## Finding the strain along [001] under uniaxial stress that gives Fe3Mo3Sn2 (Amm2) a set transverse strain

Task: find the strain along [001] under uniaxial stress at which the transverse strain of Fe3Mo3Sn2 (Amm2) reaches −0.72 % within 0.08 %, using MACE-MPA-0 calculations in MACE. The search is restricted to the settings -2.4, -1.2, +1.2 and +2.4 %.

First, at +1.2 %, the result is −0.37 %. Value too high. Since a crystal that is stretched in one direction usually shrinks across it, next: +2.4 %, giving −0.71 %. The target of −0.72 % is met within the tolerance, and the search stops here.